The question is which pressure brings the density of Sr2TiSnO6 (P4/mmm) to 5.85 g/cm³, within 0.02 g/cm³. Calculations with rigid-ion Morse in LAMMPS answer it. The set of possible settings is limited to 0, 4, 8 and 16 GPa.

The first run, at 0 GPa, gives 5.70 g/cm³. The value so far is too low. It is known that pressure raises the density. This points to 8 GPa. The run there gave 5.96 g/cm³. A straight line through the last two runs reaches the target near 4.6 GPa. The nearest available setting is 4 GPa. It gives 5.84 g/cm³. The value falls inside the tolerance. The search took three runs in all.